Calculations with CHGNet 0.3.0 in the chgnet package show at which pressure the density of BaCaSeO (P4/mmm) comes to 4.78 g/cm³, within 0.02 g/cm³. The calculations can be done at 0, 1.5, 3 and 4.5 GPa only.

The first run, at 0 GPa, gives 4.45 g/cm³.

A value that is too low calls for a change of setting. Since pressure raises the density, the change went toward 3 GPa. This gave 4.68 g/cm³.

A linear estimate from the last two runs points to about 4.3 GPa. We run the closest setting, 4.5 GPa, and get 4.79 g/cm³.

This is close enough to the target of 4.78 g/cm³. The search stops here.